Finding the share of As replaced by Sb that gives AlAs (zinc blende) a target longitudinal speed of sound

Which share of As replaced by Sb brings the longitudinal speed of sound of AlAs (zinc blende) to 5.59 km/s within 0.05 km/s? PET-OMAD-S runs in UPET decide it. Only 0, 25, 50, 75 and 100 % are available as settings.

First run at 25 %: 5.27 km/s. Below target, direction unknown. Second run at 0 %: 5.60 km/s. This lies within tolerance. No further runs are needed. For exactly 5.59 km/s, interpolation between runs gives about 0.8 %.